## Searching crystals that contain cobalt for a wanted density of states near the Fermi level

Which of 11 crystals that contain cobalt has a density of states near the Fermi level of 1.19 states/eV per atom, within 0.03 states/eV per atom? We calculate the density of states near the Fermi level with PBE in VASP 6.6.1, one candidate at a time. The crystal structures were relaxed beforehand with PBEsol. For every candidate, we already know the mean atomic mass:

```
candidate   structure  mean atomic mass (u)
Sc3CoC4          Immm                  30.2
Fe2CoNi5         Pmmm                  58.0
Al2CoNi            Cm                  42.9
CoNiPt2            Cm                 126.9
ZrHfCo4Si4       Cmmm                  61.8
Co3Ag3Sb2        P4mm                  93.0
FeCo2Pt          Pmmm                  92.2
CoPdB            Fmmm                  58.7
Co3Pd3Si2        Pmmm                  69.0
CoNi6Pt        P4/mmm                  75.8
Al2CoRh          C2/m                  54.0
```

In crystals that contain cobalt, mean atomic mass and density of states near the Fermi level mostly rise together: a higher mean atomic mass goes with a higher density of states near the Fermi level. Earlier results show this, and we use it here.

We calculate Sc3CoC4 first. It gives 0.38 states/eV per atom. The result is below the target. Next: a crystal with a higher mean atomic mass, namely Co3Ag3Sb2 (93.0 u). Result: 0.96 states/eV per atom. A straight line through the last two results reaches the target at a mean atomic mass near 117.9 u. The closest candidate still left is CoNiPt2 (126.9 u), which gives 1.17 states/eV per atom. This crystal meets the target of 1.19 states/eV per atom. The search ends after three runs.